The question is at which pressure the lattice parameter c of Ge3Sn4 (C2/m) reaches 6.6588 Å, within 0.0060 Å. It is answered by calculations with PBE in GPAW 26.7.0. At settings other than 0, 4, 6 and 8 GPa, no runs could be done.

The search begins at 0 GPa, where the result is 6.7086 Å. The current result is too high, and pressure usually shortens the lattice parameters. This fixes the side on which the next setting is chosen. At 4 GPa the calculation gives 6.7016 Å. The direction was correct, the step too small. Continuing to 6 GPa gives 6.6719 Å. Since the result moved toward the target without reaching it, the next run is made further on, at 8 GPa. It yields 6.6416 Å. Of the two neighbouring settings 6 GPa and 8 GPa, whose results bracket the target of 6.6588 Å, neither lies within the tolerance. The best available value is 6.6719 Å, obtained at 6 GPa. A linear interpolation places the target at about 6.9 GPa.